Screening crystals that contain oxygen for a target band gap

Here the question is which crystal among 12 crystals that contain oxygen reaches a band gap of 6.1 eV, within 0.2 eV. We calculate the band gap candidate by candidate with r2SCAN in the unnamed plane-wave code. To guide the choice, the table below lists the mean atomic mass of each candidate, which is already known.

```
candidate	mean atomic mass (u)
Ba2SeO (R-3m)	92.41
SrO (zinc blende)	51.81
SiO2 (Cmme)	20.03
SrSnO3 (Pm-3m)	50.87
HfO2 (Pnma)	70.16
Ti3SiO8 (Cmmm)	24.97
MgO (wurtzite)	20.15
Ga2O3 (Cm)	37.49
SnO2 (Cmm2)	50.24
SiO2 (R-3m)	20.03
MgAl2O4 (spinel)	20.32
TeO2 (Pbca)	53.20
```

The choice of candidates is guided by earlier results for crystals that contain oxygen, in which a higher mean atomic mass mostly comes with a smaller band gap. The calculation for SnO2, our first candidate, yields 1.8 eV. Since we are below the target, the next candidate should have a lower mean atomic mass. We choose SiO2 (Cmme), whose mean atomic mass is 20.03 u, and get 6.2 eV. This is the crystal we wanted, found after two runs.